The aim is a density of 9.717 g/cm³ for Hf2TiNb2N5 (Immm), with a tolerance of 0.020 g/cm³. The required biaxial strain in the (010) plane is located by a series of PBE calculations in CP2K 2026.2. The settings considered here are restricted to 0, +0.75, +1.5 and +2.25 %.

A first calculation at 0 % gives 10.083 g/cm³. It is known that stretching a crystal usually lowers its density. With the current value too high, the calculation was therefore repeated at +1.5 %, which yielded 9.841 g/cm³. A linear estimate from the last two runs places the target near +2.27 %. The closest setting available is +2.25 %, and it yields 9.726 g/cm³. With this value, the target of 9.717 g/cm³ is met within the tolerance, so the search was ended after three runs.